The aim of this search is to find the pressure at which the volume per atom of Ge6TeSe5 (C2/m) reaches 21.89 Å³, within 0.20 Å³. Each setting is checked by a calculation with PET-OMat-S in UPET. No runs can be made between the listed settings, which are 0, 2, 4 and 8 GPa.

Starting at 0 GPa, the workflow obtains 24.05 Å³.

The latest result is too high. The next setting is taken from the side indicated by the fact that pressure lowers the volume per atom, so the search proceeds to 2 GPa, where the value is 22.82 Å³.

From the last two points, a linear estimate places the target at roughly 3.5 GPa. The run at 4 GPa, the closest setting on offer, returns 22.00 Å³.

The result is within the tolerance, so the workflow accepts it and stops the search.

The following table gathers the runs from the preceding steps, kept in the order in which they were made.

| pressure (GPa) | volume per atom (Å³) |
|---|---|
| 0 | 24.05 |
| 2 | 22.82 |
| 4 | 22.00 |